### Searching crystals of four elements for the desired density

The aim here is to find which of 10 crystals of four elements has a density of 3.959 g/cm³ within 0.200 g/cm³, calculating the density with PET-OMAD-S in UPET 0.3.1 for one candidate at a time.

The mean atomic mass, already known for each candidate, is listed in the following table.

| candidate | structure | mean atomic mass (u) |
|---|---|---|
| ZrHfTi2O8 | P1 | 41 |
| Y2AlGa2N5 | I-4m2 | 41 |
| TaWMoN3 | P-6m2 | 84 |
| K2Mg2SbP | Imma | 47 |
| BaZrPI | R3m | 97 |
| TaNb3CN3 | Pmm2 | 64 |
| CaHfCd2Sn4 | P4/mmm | 115 |
| LaYAl2O6 | I-42m | 38 |
| HfTi2Ta2Si5 | R3m | 78 |
| YSc2AlN4 | Pm | 33 |

Among crystals of four elements, a higher mean atomic mass has mostly gone along with a higher density in earlier results, which served as a guide in this search.

Starting with HfTi2Ta2Si5, the calculation yields 7.741 g/cm³. Since the result lies above the target, the next candidate has a lower mean atomic mass. It is Y2AlGa2N5, at 41 u, and it gives 5.082 g/cm³. The value is too high, which points to a crystal with a lower mean atomic mass, and YSc2AlN4, whose mean atomic mass is 33 u, yields 4.067 g/cm³. This is the crystal the search was looking for, so no further candidates were examined.